### Screening crystals that contain calcium by volume per atom

Task: among 10 crystals that contain calcium, find one with a volume per atom of 33.2 Å³ to within 0.9 Å³. Candidates are calculated one after another with r2SCAN in GPAW. For guidance, the mean atomic mass of each candidate, already known:

| candidate | structure | mean atomic mass (u) |
|---|---|---|
| SrCaAsI | Pmm2 | 82.4 |
| Ca4BiAs | I4mm | 74.0 |
| CaHF | P4/nmm | 20.0 |
| CaAuAs | P6_3/mmc | 104.0 |
| CaGeO3 | Pnma | 32.1 |
| CaHfAl2O6 | P4/mmm | 36.9 |
| CaPd2As2 | I4/mmm | 80.6 |
| CsCaCl3 | cubic perovskite | 55.9 |
| Sr2CaMoO6 | Fm-3m | 40.7 |
| Ca2LaSiP | P4mm | 55.6 |

The choice is guided by earlier results for crystals that contain calcium, where a higher mean atomic mass mostly came with a larger volume per atom.

Run 1 is SrCaAsI, and the volume per atom comes out as 44.7 Å³. Since the value exceeds the target, the next candidate is Ca2LaSiP, whose mean atomic mass is lower at 55.6 u. Its result is 33.1 Å³. This is the crystal we were looking for, found after two runs.